Runs with PBEsol in VASP are used to find the biaxial strain in the (11-20) plane at which GaInAs2 (P3m1) has a mean nearest-neighbour distance of 2.5161 Å, to within 0.0020 Å. Calculations are available only at the following settings: -0.75, 0, +0.75 and +1.5 %.

Starting at 0 %, the result is 2.5030 Å. The next run uses +1.5 % and gives 2.5203 Å. This choice follows from the value so far being too low, since stretching a crystal usually moves its atoms apart. The target lies between the results at 0 % and +1.5 %, so the next run is at +0.75 %, between the two. It gives 2.5113 Å. Here the search finishes with no setting inside the tolerance. The results for +0.75 % and +1.5 %, which sit next to each other among the available settings, bracket the target of 2.5161 Å. The nearest result is that of +1.5 %, 2.5203 Å, and a linear estimate puts the target at about +1.15 %.